Question: which share of As replaced by Sb gives Al4As3P (Pmm2) a lattice parameter a of 4.146 Å, to within 0.010 Å? Runs with VASP 6.6.1 at the PBEsol level settle it. The calculations are limited to 0, 33.3, 66.7 and 100 %.

Starting at 0 %, we obtain 3.980 Å. Since the first run was already at an end of the range and came out too low, all remaining settings lie on one side. 66.7 % is next and gives 4.148 Å. That is within tolerance, so no further run is needed. The search took two runs.